# Films with (001) faces that contain tellurium: selection by electron affinity

Which of 11 films with (001) faces that contain tellurium has an electron affinity of 3.602 eV within 0.030 eV? Candidates calculated in turn with PBE using VASP. From earlier calculations, mean nearest-neighbour distance is already available for each candidate:

```
candidate,crystal structure,film,mean nearest-neighbour distance (Å)
TeO2(001),P2_12_12_1,8.8 Å,1.882
SnTe(001),rock salt,12.8 Å,2.986
Ag2Te(001),P2_1/c,7.7 Å,2.755
RuTe2(001),Pa-3,6.5 Å,2.586
PdSbTe(001),P2_13,6.6 Å,2.672
Hf5Te4(001),I4/m,3.8 Å,2.823
Mg2TeS(001),–,"12 Å, S at the surface",2.622
MgTe(001),–,"12 Å, Te at the surface",2.879
PbTe(001),rock salt,9.8 Å,3.190
KNaTe(001),Pnma,9.4 Å,3.177
Si5Te2O8(001),–,"9 Å, Te at the surface",1.718
```

Previous results for films with (001) faces that contain tellurium: larger mean nearest-neighbour distance, mostly smaller electron affinity. Used to order the candidates.

First candidate: Hf5Te4(001). Electron affinity: 3.726 eV.

Above target. The next candidate, MgTe(001), has a larger mean nearest-neighbour distance of 2.879 Å and returns 4.301 eV.

Against the heuristic: MgTe(001) is further from the target. Mean nearest-neighbour distance is not all that counts. Continuing. To bring the value down, we try KNaTe(001), with a mean nearest-neighbour distance of 3.177 Å, which is larger. It returns 1.694 eV.

From the last two results, linearly, target at mean nearest-neighbour distance ≈ 2.959 Å. SnTe(001) comes closest with 2.986 Å and gives 3.615 eV.

This is the crystal sought. Search closed.